**Search over pressure for a target volume per atom of BN (zinc blende)**

Runs with PBEsol in Quantum ESPRESSO 7.5 were carried out on BN (zinc blende) to find the pressure that gives a volume per atom of 5.803 Å³, within 0.010 Å³. Only the settings 0, 4, 8 and 16 GPa are available for the runs.

A first run was made at 0 GPa, giving 5.867 Å³. The value obtained so far is too high. Since pressure lowers the volume per atom, the next run is made with 8 GPa, which gives 5.751 Å³. A linear estimate from the last two runs places the target near 4.4 GPa. The closest available setting is 4 GPa, where 5.808 Å³ was obtained. With 5.808 Å³ at 4 GPa, the target is reached within the tolerance after three runs.